Search for the strain along [001] under uniaxial stress that gives MgTaNbO6 (P-42_1m) a target volume per atom

The question is at which strain along [001] under uniaxial stress the volume per atom of MgTaNbO6 (P-42_1m) reaches 11.27 Å³, within 0.01 Å³. Calculations with PBEsol in the unnamed code answer it. Only the settings -2.4, -1.6, -0.8 and 0 % are available for runs.

Run 1: 0 %. Result: 11.38 Å³. The last result was too high. It follows from physics that stretching a crystal usually gives it more volume. The search accordingly proceeds to -0.8 %. The run gives 11.34 Å³.

A straight line through the last two runs reaches the target at about -2.20 %. The nearest available setting is -2.4 %. It gives 11.27 Å³. The condition is fulfilled. No further runs are needed.